The search covers 14 crystals that contain boron. Target: a volume per atom of 11.28 Å³, tolerance 0.60 Å³. Each candidate is calculated separately with PBE in VASP 6.6.1. The candidates and their known mean atomic mass values are as follows.

```
candidate  structure  mean atomic mass (u)
BaB             Amm2                    74
Al3BSb2       Cmc2_1                    56
ScB2P3          P3m1                    27
PdB3          P4/mmm                    35
BP             Pm-3n                    21
B3Sb2As         Imm2                    58
TmAuB3          R-3c                    80
BSe         P6_3/mmc                    45
B3As5            R3m                    51
PdB4           P-6m2                    30
AlB3As4         Amm2                    45
B3F2           P-3m1                    14
Cr3B4          F-43m                    28
BP2            P-4m2                    24
```

Among crystals that contain boron, mean atomic mass and volume per atom mostly rise together in earlier results: a higher mean atomic mass goes with a larger volume per atom. The search uses this.

B3As5 is calculated first. Its volume per atom is 37.16 Å³. To bring the value down, a crystal with a lower mean atomic mass is taken: B3F2, at 14 u. Its result is 11.68 Å³. This is the crystal sought, and the search ends.